Matching a set in-plane stress for ZrTiPb2O6 (I4mm) by varying the biaxial strain in the (100) plane

To find the biaxial strain in the (100) plane giving ZrTiPb2O6 (I4mm) an in-plane stress of 2.107 GPa (tolerance 0.400 GPa), a series of PBEsol calculations was carried out in VASP 6.6.1. Results can only be obtained for -2, -1, +1 and +2 %.

The search begins at +2 %, which gives 3.926 GPa. At this stage the result is too high. It is known that more stretching needs more tensile stress, so the search moved to -1 %, which gave -2.261 GPa. The last two runs, joined by a straight line, reach the target at approximately +1.1 %. The next run is therefore at +1 %, which gives 2.072 GPa. That is close enough to the target of 2.107 GPa, and the search stops after three runs.